Matching a wanted band gap across crystals of four elements

The task: find one of 8 crystals of four elements whose band gap is 1.11 eV, within 0.20 eV. We calculate candidates one by one with PBEsol0 in VASP. All structures are first relaxed with PBE. Only then do we compute the values.

Each candidate comes with a known mean atomic mass, listed below.

```
candidate           mean atomic mass (u)
Al3GaIn2Sb6 (P3m1)                    93
Mg2SiGeO6 (R3)                        25
Hf2AsClO2 (P2_1)                      83
Ba2TiSnO6 (Fm-3m)                     54
LaLu2ScO6 (P3m1)                      63
Ga3InAs3N (Pmm2)                      70
K2NaNb3O9 (P3m1)                      35
AlGaBAs3 (P3m1)                       55
```

Earlier data on crystals of four elements show a trend. Those with a higher mean atomic mass mostly have a smaller band gap. We let this trend guide the search.

Candidate one is Hf2AsClO2. The calculation gives 2.53 eV. Too high. Al3GaIn2Sb6 has a higher mean atomic mass, 93 u. Its result is 1.13 eV. So this crystal is the one we want. The search ends.